The task is to find, among 12 crystals that contain yttrium, one whose basal-plane product of resistivity and mean free path equals 11.2 ×10⁻¹⁶ Ω m² to within 1.0 ×10⁻¹⁶ Ω m². Candidates are calculated one after another with r2SCAN, using the unnamed code. Previous calculations have established the volume per atom of all the candidates, which are summarised in the table below.

| candidate | structure | volume per atom (Å³) |
|---|---|---|
| YB2 | I4/mmm | 15.83 |
| Y2B | R-3m | 26.64 |
| YAuSn | P6_3mc | 23.54 |
| YOs2Si2 | I4/mmm | 16.68 |
| Lu2Y2O | P4/mmm | 23.44 |
| La2Y2O | P4/mmm | 26.14 |
| Y3Mg2Sn | P-3m1 | 26.76 |
| YNi2Si2 | I4/mmm | 14.80 |
| Y2Si | R-3m | 30.19 |
| YIr2Si2 | I4/mmm | 16.39 |
| Y3Zn2Ag | P4/mmm | 23.00 |
| Y3Zn2Au | P4/mmm | 22.74 |

For crystals that contain yttrium, earlier work suggests a general tendency: where the volume per atom is larger, the basal-plane product of resistivity and mean free path is mostly larger as well. The search makes use of this.

Beginning with Y2Si, the basal-plane product of resistivity and mean free path is found to be 24.6 ×10⁻¹⁶ Ω m². The result exceeds the target, and the search turns to a smaller volume per atom. The choice is Y3Mg2Sn, at 26.76 Å³, which yields 40.2 ×10⁻¹⁶ Ω m². Here the rule of thumb fails: Y3Mg2Sn moves the result away from the target, showing that the volume per atom does not tell the whole story. The search carries on. With the value above the target, Y3Zn2Au is chosen for its smaller volume per atom of 22.74 Å³. Its result is 14.1 ×10⁻¹⁶ Ω m². Too high, then. Moving to a smaller volume per atom leads to YOs2Si2 (16.68 Å³), for which the calculation returns 14.2 ×10⁻¹⁶ Ω m². With YOs2Si2, the value moved in the wrong direction, a reminder that the volume per atom is only a rough guide. The search proceeds. Since the value is too high, the next candidate should have a smaller volume per atom. YB2, with 15.83 Å³, gives 13.6 ×10⁻¹⁶ Ω m². With the value above the target, YNi2Si2 is chosen for its smaller volume per atom of 14.80 Å³. Its result is 11.8 ×10⁻¹⁶ Ω m². This crystal is therefore the one sought, and the search ends here.